For NbCl3O (P4_2/mnm) we ask which biaxial strain in the (001) plane gives a band gap of 2.293 eV within 0.004 eV. The answer comes from a series of rev-vdW-DF2 calculations carried out in VASP. The available settings are -3.6, -2.4, -1.2 and 0 %, and no others can be used for a run.

The first run, at 0 %, gives 2.382 eV. With the first run at one end of the range giving too high a value, the search can only continue toward the other end. The next step is −1.2 %, which yields 2.358 eV.

The linear estimate from the two latest results is about −4.4 %. The closest setting to that is −3.6 %, which gives 2.295 eV. Since this lies within the tolerance, we stop here.